The target is a volume per atom of 16.23 Å³ for ZrRuAs (P-62m), within 0.01 Å³. The setting to vary is pressure. Each run uses PBEsol in the unnamed code. The settings at which a calculation may be performed are restricted to -2, 0, 0.3 and 1.5 GPa.

The search begins at 0.3 GPa. There the value is 16.04 Å³. So far the result was too low. It is known that pressure lowers the volume per atom. That pointed to -2 GPa as the next setting. The run gave 16.23 Å³. This is within the tolerance. The search ends here.